The aim is to find the biaxial strain in the (001) plane that gives AlGaPN (Cm) a mean nearest-neighbour distance of 2.0602 Å, within 0.0010 Å. This is worked out with a series of calculations using r2SCAN in VASP. Only -1.6, -0.8, 0, +0.8 and +1.6 % are available as settings for the runs.

We start at 0 % and get 2.0544 Å. With the current value too low, we can use a simple physical fact. Stretching a crystal usually moves its atoms apart. Following this, the search moves to +0.8 % and obtains 2.0602 Å. This meets the target of 2.0602 Å within the tolerance, so no further runs are needed. In all, the search took two runs.